Finding the thickness of a film with (110) faces that gives CdTe (zinc blende) a set minimum direct gap

PBEsol calculations in VASP 6.6.1 are used to find the thickness of a film with (110) faces at which CdTe (zinc blende) has a minimum direct gap of 1.31 eV, to within 0.01 eV. Runs are limited to 6.9, 9.2, 11.5 and 13.8 Å.

Initial setting 9.2 Å gives 1.45 eV.

The value is above the target, and the direction is not yet known. Second run at 13.8 Å gives 1.23 eV.

The results at 9.2 Å and 13.8 Å lie on either side of the target. 11.5 Å lies between them and gives 1.31 eV.

That is near enough to 1.31 eV, so the search ends after three runs.

The runs described so far, in the order they were made:

```json
[
  {"thickness (Å)": 9.2, "minimum direct gap (eV)": 1.45},
  {"thickness (Å)": 13.8, "minimum direct gap (eV)": 1.23},
  {"thickness (Å)": 11.5, "minimum direct gap (eV)": 1.31}
]
```